# The density of TaVN2 (P-6) as a function of share of Ta replaced by Nb

At which share of Ta replaced by Nb does the density of TaVN2 (P-6) reach 10.479 g/cm³, within 0.200 g/cm³? We answer this with PBEsol calculations in VASP 6.6.1. Only the settings 0, 33.3, 66.7 and 100 % are available for runs.

The first run, at 33.3 %, gives 9.279 g/cm³. Too low, but a single point does not tell the direction. The second run, at 0 %, gives 10.447 g/cm³. With 10.447 g/cm³ at 0 %, the target of 10.479 g/cm³ is met after two runs.